**Progress on screening crystals that contain gallium by transverse speed of sound**

We have 9 crystals that contain gallium and want one whose transverse speed of sound is 2.64 km/s, give or take 0.10 km/s. The transverse speed of sound is calculated with PET-OMAD-S in UPET 0.3.1, one candidate at a time. Here is the volume per atom of every candidate, as found in earlier calculations.

| candidate | volume per atom (Å³) |
|---|---|
| GaPt (P2_13) | 14.7 |
| Ga5SbAs2P2 (R3m) | 22.7 |
| YAlGaN3 (P3m1) | 10.6 |
| Ga3SbAsP (Imm2) | 23.6 |
| Sc2GaC2 (I4/mmm) | 13.4 |
| GaIn3AsN3 (Amm2) | 17.1 |
| Ga3InSb3As (R3m) | 28.4 |
| GaIn3N4 (Pm-3m) | 11.9 |
| Li4AlGa3C4 (P-43m) | 10.0 |

In earlier results for crystals that contain gallium, those with a larger volume per atom have tended to show a lower transverse speed of sound, and we use that to choose the next candidate.

The search opens with Li4AlGa3C4. Its transverse speed of sound is 5.27 km/s. That is too high, so we moved to a crystal with a larger volume per atom: Ga3SbAsP, at 23.6 Å³. It gives 2.62 km/s. With that, we have found the crystal we wanted, and no further candidates need checking.